Finding a crystal with a chosen density among crystals that contain palladium

Which of 12 crystals that contain palladium has a density of 9.63 g/cm³, within 0.20 g/cm³? To answer this, the density is calculated for one candidate at a time with PBE in GPAW 26.7.0. Known values of mean atomic mass for the candidates are as follows.

```
candidate     structure  mean atomic mass (u)
CoPd            WC type                 82.68
KAgPdBr4           Pmmm                 81.86
PdSn4              Ccce                116.25
LuPd2            I4/mmm                129.27
MnFePdPt           Pmmm                103.07
Ni2PdSi4Ge           Pm                 51.10
LiMgAuPd          F-43m                 83.66
YPd2Si2          I4/mmm                 71.58
LiAgPd2         Heusler                 81.91
In8AuPd            C222                122.20
CoPdPt             P3m1                120.14
Ni2Pd2Te2SeS       P3m1                 87.06
```

For crystals that contain palladium, previous results indicate that the mean atomic mass and the density tend to rise together, a higher mean atomic mass mostly accompanying a higher density. The next candidate is chosen with this in mind.

The first calculation, for KAgPdBr4, yields 4.35 g/cm³.

The value is too low. A crystal with a higher mean atomic mass is taken next, LuPd2 (129.27 u), and gives 11.52 g/cm³.

A linear estimate from the last two results places the target at a mean atomic mass of about 116.77 u. The nearest remaining candidate is PdSn4, at 116.25 u, which yields 7.80 g/cm³.

On a straight line through the two latest results, the target corresponds to a mean atomic mass of about 122.66 u. Among the remaining candidates In8AuPd is nearest, with 122.20 u. Its value is 8.08 g/cm³.

The search ends here without a result. By the rule applied and the data gathered, the mean atomic mass of the wanted crystal ought to lie between 122.20 u and 129.27 u. No remaining candidate has a value in this window. The closest approach was 8.08 g/cm³, for In8AuPd.